**Mean nearest-neighbour distance of YAl2InN4 (P3m1) as a function of share of In replaced by Sc**

This search determines the share of In replaced by Sc that brings the mean nearest-neighbour distance of YAl2InN4 (P3m1) to 1.9544 Å (tolerance 0.0005 Å). Each run is a PET-OMAD-S+D3(BJ) calculation in UPET. Runs are available only at 0, 33.3, 66.7 and 100 %.

Run 1 at 100 %: 1.9483 Å.

A run at one limit of the range gave a value that is too low. The search can only move inward from there. Next comes 66.7 %, with a result of 1.9508 Å.

A straight line through the last two runs reaches the target at about 19 %. The nearest available setting, 33.3 %, gives 1.9543 Å.

This meets the target of 1.9544 Å within the allowed deviation. No further runs are needed.

The table below lists all runs described above in the order in which they were made.

| share replaced (%) | mean nearest-neighbour distance (Å) |
|---|---|
| 100 | 1.9483 |
| 66.7 | 1.9508 |
| 33.3 | 1.9543 |